### Adjustment of pressure to set the lattice parameter a of Cs2AgBiBr6 (Fm-3m)

This section finds, by r2SCAN calculations in VASP, the pressure at which the lattice parameter a of Cs2AgBiBr6 (Fm-3m) comes within 0.0200 Å of 11.0886 Å. Calculations are available only at 0, 1, 2 and 4 GPa.

Run 1: 0 GPa, result 11.3395 Å. It is known that pressure usually shortens the lattice parameters. As the value so far is too high, the search continued with 1 GPa. The result was 11.2047 Å. By a linear estimate from the two latest runs, the target lies at about 1.9 GPa. The run is made at 2 GPa, the nearest possible setting, and gives 11.0920 Å. This meets the target within the tolerance. No further runs were made.